From a set of 13 crystals of space group Cm, a crystal with an estimated Vickers hardness of 2.74 GPa, within 0.10 GPa, is to be found by successive SevenNet-0 calculations with SevenNet.

Earlier calculations provide the formation energy of every candidate, and these values are collected below.

\begin{tabular}{lr}
\hline
candidate & formation energy (eV/atom) \\
\hline
Ga3InSb2P2 & -0.20 \\
Ga3InSb2AsP & -0.20 \\
AlIn5P6 & -0.28 \\
GaIn5As5P & -0.24 \\
AlGaIn2Sb4 & -0.13 \\
Ga2InSb3 & -0.12 \\
Al2In3As2P3 & -0.36 \\
Si5Sn7 & 0.15 \\
AlGaInSb3 & -0.15 \\
Al3SbAsP & -0.42 \\
Al6SbAsP4 & -0.52 \\
SiGe8Sn & 0.01 \\
Al8SbP7 & -0.56 \\
\hline
\end{tabular}

In previous results for crystals of space group Cm, the formation energy and the estimated Vickers hardness tend to move in opposite directions, so a higher formation energy is taken to indicate a lower estimated Vickers hardness when candidates are selected. A value of 4.21 GPa is obtained for Al3SbAsP, the first candidate. A higher formation energy is sought next because the value is too high, and AlGaInSb3, with a formation energy of -0.15 eV/atom, gives 2.12 GPa. The target is estimated at a formation energy of about -0.23 eV/atom by a straight line through the last two points, and GaIn5As5P, with -0.24 eV/atom, is the closest remaining choice. It gives 3.00 GPa. The result lies above the target, and the next candidate is therefore Ga3InSb2P2, whose formation energy is higher at -0.20 eV/atom. A value of 2.78 GPa is obtained. With this value, the target of 2.74 GPa is reached, and this crystal was taken as the answer after four runs.